On the biaxial strain in the (001) plane at which Cd2Hg3Te3Se2 (Imm2) attains a set mean nearest-neighbour distance

The biaxial strain in the (001) plane is to be found at which Cd2Hg3Te3Se2 (Imm2) has a mean nearest-neighbour distance of 2.729 Å, within 0.002 Å. Calculations are done with Stillinger-Weber in LAMMPS. Calculations are possible at -3, -1.5, 0, +1.5 and +3 % and at no other setting.

The search begins at 0 %, which gives 2.704 Å.

The value so far is too low. Since stretching a crystal usually moves its atoms apart, +3 % was run next. It gave 2.730 Å. This is close enough to the target. The search was completed in two runs.